# The ionisation energy of films that contain tellurium: selecting a candidate with a desired value

To find a crystal with an ionisation energy of 4.922 eV, within 0.060 eV, among 10 films that contain tellurium, the candidates are calculated successively with PBE in GPAW. Earlier calculations provide the band gap for every candidate, as given in the following table.

| candidate | crystal structure | film | band gap (eV) |
|---|---|---|---|
| Be2Cd2TeS3(11-20) | P3m1 | 5.9 Å | 1.88 |
| CaGa2GeTe(11-20) | P6_3mc | 8.5 Å | 0.29 |
| ZnCdTe2(11-20) | R3m | 9.0 Å | 1.52 |
| Li5Ga5Te8S2(11-20) | – | 11 Å, S at the surface | 0.77 |
| CdTe(110) | zinc blende | 9.4 Å | 1.38 |
| Hg3TeSeS(11-20) | P3m1 | 8.9 Å | 0.72 |
| Cd6Te5Se(10-10) | P31m | 20.8 Å | 0.97 |
| K2Te(111) | antifluorite | 4.8 Å | 1.93 |
| LiInTe2(11-20) | P3m1 | 4.6 Å | 2.06 |
| Bi4AsTe4I(010) | C2/m | 8.7 Å | 0.36 |

Earlier results for films that contain tellurium show that those with a larger band gap mostly have a higher ionisation energy, and this guides the choice of candidates. For Hg3TeSeS(11-20), the first candidate, the calculation yields 5.304 eV. To lower the result, the search moves to a smaller band gap, selecting Bi4AsTe4I(010) (0.36 eV). The value obtained is 4.911 eV. The result matches the target of 4.922 eV, so this crystal is the one sought.